The target was an elastic constant C11 of 344.6 GPa, within 9.0 GPa, among 10 crystals of space group P3m1 that contain platinum. Calculations used PET-OMat-S in UPET 0.3.1, one candidate at a time.

Values of formation energy for all candidates were available from earlier calculations and are tabulated below.

```
candidate    formation energy (eV/atom)
V3Pd3Pt2Ge2                      -0.041
Ti3Pt3SiGe2                      -0.899
CoPt2Mo3Si3                      -0.137
NiPtIr2                           0.058
Pt2IrMo3Si3                      -0.154
FeNiPt2                          -0.067
Co5Ni2Pt3                         0.055
Mn3PtRu2Sb3                      -0.094
Al4Ni3Cu2Pt                      -0.447
NiCuPt                           -0.033
```

Earlier results for crystals of space group P3m1 that contain platinum showed that those with a higher formation energy mostly had a higher elastic constant C11. This trend guided the choice of candidates.

The first calculation, for Mn3PtRu2Sb3, returned 135.8 GPa.

Too low. A higher formation energy was sought, and NiPtIr2, at 0.058 eV/atom, gave 454.7 GPa.

From the last two points, a straight line gave about 0.006 eV/atom for the formation energy at the target. NiCuPt, with -0.033 eV/atom, was nearest among those left and gave 338.4 GPa.

This was the crystal sought, and the search for 344.6 GPa ended after three runs.